### Search over biaxial strain in the (0001) plane for a target in-plane stress of WSeS (P-3m1)

Target: an in-plane stress of -7.139 GPa (within 0.600 GPa) for WSeS (P-3m1). The biaxial strain in the (0001) plane is varied and each setting is calculated with PBE+D3(BJ) in GPAW 26.7.0. Calculations are available only at -2.4, -1.2, +1.2 and +2.4 %.

At +2.4 %, the starting point, the result is 5.860 GPa. The current result is too high, and more stretching needs more tensile stress. The search therefore moves to -1.2 %. This gives -3.357 GPa. A linear estimate through the last two points gives about -2.7 %, so the next run is at -2.4 %. It yields -7.044 GPa. The result meets the target of -7.139 GPa within the tolerance. The search is complete.